To find the biaxial strain in the (0001) plane that brings the band gap of GaAlN2 (P3m1) to 3.440 eV (within 0.006 eV), I ran a series of r2SCAN calculations in VASP 6.6.1. For this I'm restricted to runs at -2, -1, 0, +1 and +2 %.

I started at +2 % and got 3.152 eV. A run at one limit of the range gave a value that is too low. The search can only move inward from there. Next comes 0 %, with a result of 3.381 eV.

That moves toward the target but falls short, so I pushed on to -1 %. The result is 3.427 eV. The change was in the right direction, just too small, so the next run was at -2 %, which gives 3.455 eV. So the search ends without a match. The neighbours -2 % and -1 % straddle 3.440 eV, and neither is close enough. I would report -1 %, which gave 3.427 eV, and note that a linear estimate places the target near -1.5 %.